# GaP (zinc blende): the share of Ga replaced by Mg required for a prescribed lattice parameter a

The aim was to find the share of Ga replaced by Mg that brings the lattice parameter a of GaP (zinc blende) to 5.507 Å, within a tolerance of 0.004 Å, on the basis of PET-OMat-S calculations carried out in UPET. Runs can be carried out only at 0, 6.25, 12.5 and 25 %, with no intermediate settings.

Starting at 25 %, we obtain 5.587 Å. With the first run placed at one end of the range of settings and its result too high, all remaining candidates lie on a single side. Among them, 12.5 % comes next, and it gives 5.553 Å. The last step went in the right direction but not far enough, so we continued further to 0 %, which gives 5.506 Å. With this result inside the tolerance, the search stops, having taken three runs in total. Interpolated between the runs, the setting giving precisely 5.507 Å lies at about 0.27 %.